Choice of biaxial strain in the (0001) plane for a set density of AgBiO3 (R-3)

This entry seeks the biaxial strain in the (0001) plane at which AgBiO3 (R-3) has a density of 8.415 g/cm³. A deviation of 0.005 g/cm³ is accepted. The runs use PET-OMAD-S in UPET 0.3.1. The permitted settings are -2.4, -1.6, -0.8 and 0 %. Runs at other settings are not possible.

The search starts at 0 %. The value there is 8.385 g/cm³.

It is known that stretching a crystal usually lowers its density. The value reached so far is too low. The next run therefore uses -0.8 %. Its result is 8.412 g/cm³.

The result matches the target of 8.415 g/cm³ within the tolerance. The search stops after two runs.